Search among 11 crystals of three elements for a minimum optical phonon frequency of 112.12 cm⁻¹, tolerance 4.00 cm⁻¹. Method: PET-OMAD-S in UPET, one candidate per run. The table lists the bulk modulus for each candidate, from earlier calculations.

| candidate | structure | bulk modulus (GPa) |
|---|---|---|
| K4PCl | R-3m | 9.82 |
| AgPtMo6 | Pm-3 | 253.99 |
| BaICl | P4/nmm | 26.54 |
| ZrHfN2 | P-6m2 | 235.92 |
| RbMgBi | P4/nmm | 17.93 |
| Sr2IN | R-3m | 43.57 |
| AlIn2N3 | P-3m1 | 188.38 |
| CuAgRu | I4mm | 179.89 |
| TiTa2N | P4/nmm | 198.38 |
| CaClF | P4/nmm | 58.08 |
| SiSnC | Cm | 104.55 |

Earlier results on crystals of three elements are used here. In that group, the minimum optical phonon frequency is mostly higher where the bulk modulus is higher.

Run 1 is Sr2IN. The minimum optical phonon frequency comes out at 61.19 cm⁻¹.

The result is below target. We move to a higher bulk modulus and pick CuAgRu (179.89 GPa). Result: 110.38 cm⁻¹.

This crystal fits the target 112.12 cm⁻¹. The search ends here, after two runs.